The thickness of a film with (11-20) faces is to be found at which Ag (hcp) has a work function of 3.989 eV, within 0.005 eV. Calculations are done with BLYP in Quantum ESPRESSO 7.5. A separate PBEsol relaxation preceded these calculations. Only the settings 4.3, 5.7, 7.2 and 8.6 Å can be used for runs.

The first run is made at 7.2 Å. Result: 4.041 eV. The value is too high, and the direction to go is not yet clear. A second run at 8.6 Å gives 3.991 eV. This result lies within the tolerance, so no further runs are needed. Total: two runs.